Finding the biaxial strain in the (0001) plane at which C (P6_3/mmc) reaches a target volume per atom

In this protocol the biaxial strain in the (0001) plane is varied until the volume per atom of C (P6_3/mmc), calculated with GFN1-xTB in tblite 0.8.0, matches 8.95 Å³ within 0.03 Å³. Only the settings -1.2, 0, +1.2 and +2.4 % are admissible in the runs, which means that the search proceeds over these values alone.

The first run, at 0 %, gives 8.54 Å³. As the current result is too low and stretching a crystal usually gives it more volume, the search continues on the side this indicates, with +2.4 %. That run gives 8.93 Å³. That is close enough to the target, so the search stops at this point, having taken two runs.